This section searches for the biaxial strain in the (001) plane at which Ba2ScNbO6 (P4/mmm) has a volume per atom of 13.92 Å³, within 0.03 Å³. The runs use r2SCAN in VASP. The data set covers -1.6, -0.8, 0, +0.8 and +1.6 % and no intermediate settings.

The first run, at 0 %, gives 14.07 Å³.

The value so far is too high. Since stretching a crystal usually gives it more volume, the next run uses -1.6 %, which gives 13.77 Å³.

By a linear estimate from the last two runs, the target lies at about -0.80 %. Running at -0.8 %, the nearest available setting, gives 13.92 Å³.

With 13.92 Å³ at -0.8 %, the target of 13.92 Å³ is met, and the search ends after three runs.